### Biaxial strain in the (010) plane as a means of setting the volume per atom of TaNb4N5 (Amm2)

Using MACE and MACE-MPA-0, a series of runs was performed on TaNb4N5 (Amm2) to locate the biaxial strain in the (010) plane at which its volume per atom equals 11.130 Å³ within 0.020 Å³. Calculations are available only at 0, +0.8, +1.6 and +2.4 %.

A first calculation at 0 % gives a value of 10.911 Å³. The result up to this point is too low. Given that stretching a crystal usually gives it more volume, the setting +1.6 % is taken next, and it gives 11.129 Å³. As this lies within the tolerance around the target value, 11.130 Å³, the search stops here after two runs.